## Mean nearest-neighbour distance of Zr3SeS5 (R3) as a function of biaxial strain in the (0001) plane

The biaxial strain in the (0001) plane is sought at which the mean nearest-neighbour distance of Zr3SeS5 (R3) comes to 2.5757 Å, to within 0.0008 Å. Runs use HSE06+D3 with VASP. The answer is limited to the computed settings, which are -1, -0.5, 0, +0.5 and +1 %.

Starting at −1 %, the run gives 2.5605 Å. The current result is too low, and stretching a crystal usually moves its atoms apart. The search therefore moves to −0.5 %. This gives 2.5643 Å. The last two results, joined by a straight line, point to about +1.00 %. At +1 %, the nearest setting, the result is 2.5759 Å. The result meets the target of 2.5757 Å within the tolerance. The search is complete.